# Crystals of space group Pm: selection of a crystal with a given formation energy

Among 13 crystals of space group Pm, a crystal with a formation energy of -0.3154 eV/atom ± 0.0700 eV/atom is sought. Candidates are calculated one after another using Quantum ESPRESSO 7.5 at the PBEsol level. Earlier calculations provide the volume per atom for every candidate, as shown below.

| candidate | volume per atom (Å³) |
|---|---|
| CoNi3Si4 | 11.71 |
| Ti2Ni2Si3Ge | 13.57 |
| AlGa3As3P | 22.07 |
| HfTi3Si2Ge2 | 15.64 |
| CdSnH2O4 | 10.03 |
| Ta2NbCN2 | 11.47 |
| HfTi3Si4 | 15.07 |
| TiW2MoGe8 | 15.70 |
| AlCd2Ni | 17.14 |
| ScNbNi2 | 14.71 |
| NbVRu2O8 | 10.55 |
| HfMoO5 | 12.80 |
| NbW2CN2 | 10.99 |

In earlier results for crystals of space group Pm, the volume per atom and the formation energy mostly rise together: a larger volume per atom goes with a higher formation energy. This trend is used in selecting the next candidate.

1. HfMoO5 was calculated first and yielded -2.5494 eV/atom.
2. Being below the target, the result points to a larger volume per atom. For AlGa3As3P (volume per atom 22.07 Å³), the calculation gave -0.3640 eV/atom.

The value falls within the tolerance, so the search was stopped at this crystal.